The goal is an elastic constant C13 of 36.97 GPa, with a tolerance of 3.00 GPa, among 10 crystals that contain indium. We work through them one by one with SevenNet-0+D3(BJ) calculations in SevenNet.

The table below lists the volume per atom for every candidate, taken from earlier calculations.

```
candidate           volume per atom (Å³)
Al2GaInS6 (R3)                      18.3
GaInCu2O4 (P-3m1)                   12.5
CaInAs (P3m1)                       26.4
GaInTeSe (R3m)                      29.3
In2TeSe (P3m1)                      32.4
ScIn3O6 (P-3m1)                     13.4
InSbTe2S (R3m)                      27.8
AlGaIn2S6 (P-6m2)                   20.9
AlGaIn2Sb4 (R3m)                    32.0
Ga6In2Se5S3 (P3m1)                  24.8
```

Earlier results for crystals that contain indium show that those with a larger volume per atom mostly have a lower elastic constant C13. That gives us a way to choose the next candidate. Let's begin with In2TeSe. Its elastic constant C13 is 15.40 GPa. Since that's too low, we look for a smaller volume per atom. For InSbTe2S the volume per atom is 27.8 Å³, and the result is 32.31 GPa. A linear estimate from the last two results points to a volume per atom of roughly 26.5 Å³. So we take CaInAs, whose volume per atom is 26.4 Å³, and get 36.21 GPa. Since the result is within the tolerance of the target value, this is the crystal we wanted.